This study identifies, by calculation, the biaxial strain in the (0001) plane required for the strain normal to the plane of Co4Si3Ge (R3) to equal -0.49 % within 0.10 %. All runs use PBEsol as implemented in Quantum ESPRESSO. The settings considered here are limited to -1.5, -0.75, +0.75 and +1.5 %.

A first run is performed at +1.5 % and gives -1.08 %.

The result to date is too low. It is established that a crystal that is stretched in a plane usually gets thinner across it, so the search continues with +0.75 %, for which a value of -0.54 % is obtained. This value meets the target within the tolerance, and no further calculations are required.